The aim is to establish the biaxial strain in the (0001) plane for which the density of MoTeSe (P-6m2) lies within 0.02 g/cm³ of 7.62 g/cm³. To this end, runs at several settings were made with rev-vdW-DF2 in VASP. Only the settings -3, -2, -1 and 0 % are accessible to calculation.

The first run, at 0 %, gives 7.34 g/cm³.

The next run uses -1 % and gives 7.46 g/cm³. This setting was chosen because the value so far was too low, and stretching a crystal usually lowers its density.

Drawing a straight line through the two most recent results, one expects the target at roughly -2.3 %. At -2 %, the nearest setting to this, the value is 7.57 g/cm³.

The last step went in the right direction but not far enough. The next run, at -3 %, gives 7.69 g/cm³.

For the neighbouring settings -3 % and -2 %, the results lie on either side of the target of 7.62 g/cm³. Neither is close enough to it. A linear estimate puts the target at about -2.4 %, and the closest of the available settings is -2 %, which gives 7.57 g/cm³.